Here the target is a volume per atom of 9.13 Å³ for LiMnO2 (Pmmn), within 0.01 Å³, and the quantity we vary is the biaxial strain in the (010) plane. Calculations are done with PBEsol in SIESTA. Keep in mind that calculations are available only at 0, +0.5, +1 and +1.5 %, so the answer has to be one of these settings.

The first run, at 0 %, gives 9.02 Å³. So far the result is too low. Recall that stretching a crystal usually gives it more volume. Following that, we try +0.5 % next and obtain 9.08 Å³. A linear estimate from the last two points puts the target near +0.92 %. We take the closest setting, +1 %, and obtain 9.13 Å³. That is close enough to the target of 9.13 Å³, and the search ends after three runs.